## Setting the biaxial strain in the (0001) plane to reach a wanted density for WMoTeS3 (P3m1)

Here is a search problem. For WMoTeS3 (P3m1), at which biaxial strain in the (0001) plane does the density come to 7.93 g/cm³ within 0.03 g/cm³? The runs use PET-OMAD-S+D3(BJ) in UPET 0.3.1. Keep in mind that results can be obtained for -3, -1.5, 0 and +1.5 % only, so those are the settings we can check.

Our first try is at 0 %, and it comes out at 7.78 g/cm³.

With the result too low, we use a piece of physics: stretching a crystal usually lowers its density. That puts the next setting at −1.5 %, and the calculation gives 7.95 g/cm³. We are within the tolerance now, and the search stops.